For ZrTe (NiAs type), the share of Te replaced by Se is sought at which the Debye temperature comes to 388.92 K, within 3.00 K. Each run is a calculation with PBEsol in the unnamed plane-wave code. The set of settings at which calculations were possible is limited to 0, 33.3, 50, 83.3 and 100 %.

Calculated at 33.3 %, the value is 349.63 K.

This falls below the target. A second calculation, at 83.3 %, is needed to determine the direction of change, and it gives 389.58 K.

Since this agrees with the target of 388.92 K to within the tolerance, the search concludes after two runs.